Matching a target band gap within a set of crystals that contain potassium

Sought: which of 14 crystals that contain potassium has a band gap of 3.722 eV, within 0.200 eV. The band gap is calculated with r2SCAN in VASP, one candidate at a time.

The candidates, with their known mean atomic mass:

| candidate | structure | mean atomic mass (u) |
|---|---|---|
| KLiH2O2 | P-4m2 | 13 |
| K2CaC2O6 | R-3m | 22 |
| KGaSiO4 | P6_3 | 29 |
| KCdCClO3 | P-6m2 | 35 |
| KZnP | P6_3/mmc | 45 |
| KNb4O5F | P4/mmm | 46 |
| K2GeSnCl6 | Pm | 48 |
| KLaTi2O6 | Fm-3m | 37 |
| KBrF4 | I4/mcm | 32 |
| KTaS3 | R3m | 63 |
| KLaRu2O6 | P4/mmm | 48 |
| KAu2BN2 | I4/mmm | 79 |
| KAuC2N2 | R-3 | 48 |
| K3SeO4F | I4/mcm | 31 |

The choice was guided by earlier results for crystals that contain potassium: where the mean atomic mass is higher, the band gap is mostly smaller.

The first candidate is K2GeSnCl6, with a band gap of 3.422 eV. The value lies below the target. A lower mean atomic mass is therefore sought, and KZnP, at 45 u, gives 1.353 eV. The result for KZnP moved away from the target, against the rule of thumb. So the mean atomic mass is not all that counts. The search continues. Since the last value falls short of the target, a candidate with a lower mean atomic mass is chosen. KGaSiO4 (29 u) gives 4.627 eV. From a straight line through the two latest results, a mean atomic mass of about 33 u is expected to meet the target. KBrF4, with 32 u, is nearest among the remaining ones. Result: 3.736 eV. This crystal matches the target, so the search is stopped. Total: four runs.